My target is a transverse strain of 0.256 % for SrZn2Ge2 (I4/mmm), with a tolerance of 0.050 %. I vary the strain along [100] under uniaxial stress and calculate each setting with r2SCAN in the unnamed code. My runs are restricted to -2, -1, +1 and +2 %.

My first calculation was at +1 %. The result is -0.259 %. The value so far was too low. Since a crystal that is stretched in one direction usually shrinks across it, I moved to -2 %, on the side this points to, and obtained 0.507 %. Drawing a straight line through the last two results, I estimate the target at roughly -1.0 %. I ran the closest available setting, -1 %, and got 0.246 %. This is within the tolerance, so I stopped the search after three runs.